### Finding the thickness of a film with (110) faces that gives AlAgSe2 (I-42d) a set mean nearest-neighbour distance

CP2K calculations with LDA guide the search. The target is a mean nearest-neighbour distance of 2.3907 Å for AlAgSe2 (I-42d), within 0.0009 Å. We vary the thickness of a film with (110) faces. The runs exist for 4.2, 6.3, 8.4 and 10.4 Å, and for no other settings.

The first run, at 4.2 Å, gives 2.3835 Å. With the first run placed at the extreme end of the range and its result too low, the search could only move in one direction. 6.3 Å was therefore tried next, giving 2.3901 Å. We are within the tolerance now, and the search stops after two runs.